**The biaxial strain in the (001) plane needed for a chosen mean nearest-neighbour distance in ZrHfSi2O8 (I-4m2)**

For ZrHfSi2O8 (I-4m2), which biaxial strain in the (001) plane brings the mean nearest-neighbour distance to 1.713 Å, within 0.001 Å? We calculate it with PET-MAD-S 1.6, using UPET 0.3.1. The settings we can actually compute are -0.8, 0, +0.8 and +1.6 %, and no others.

We start at 0 % and get 1.707 Å. So far the result is too low. The physics helps here: stretching a crystal usually moves its atoms apart. Following that, we run +1.6 % and obtain 1.718 Å. A straight line through the last two runs reaches the target at about +0.87 %. The nearest available setting is +0.8 %, and it gives 1.713 Å. That is within the tolerance, so the search stops here.